Consider 14 crystals of space group R-3m. Using PET-OMat-S in UPET, we calculate the elastic constant C11 candidate by candidate until one reaches 230.36 GPa within 10.00 GPa.

The volume per atom of every candidate is already known from earlier calculations, and the values are collected in the following table.

| candidate | volume per atom (Å³) |
|---|---|
| Mg3Zn2O5 | 9.871 |
| Si5SnN8 | 9.268 |
| Ta2Nb2WP5 | 16.207 |
| MnW3 | 15.161 |
| Li4NiRu3O8 | 9.291 |
| Sc7InN8 | 11.715 |
| CoCu4 | 11.593 |
| CdFe6Si | 12.272 |
| Cs4NbBiBr12 | 41.930 |
| GaAuTe2 | 25.091 |
| Fe4Ni2Cu | 11.579 |
| PtSn3Se2S6 | 24.600 |
| Li2Cr3SO8 | 10.380 |
| GaAuS2 | 20.962 |

For crystals of space group R-3m, earlier results indicate that volume per atom and elastic constant C11 mostly run against each other. A larger volume per atom tends to mean a smaller value of elastic constant C11, and we let this steer the search.

1. The first candidate is Cs4NbBiBr12, and its elastic constant C11 comes out as 9.85 GPa.
2. Since the result is too low, we choose GaAuTe2, whose volume per atom of 25.091 Å³ is smaller. The calculation gives 87.75 GPa.
3. We are below the target and therefore move to a smaller volume per atom. For Ta2Nb2WP5, at 16.207 Å³, we find 234.45 GPa.

With this result the search ends, since the crystal matches the target of 230.36 GPa.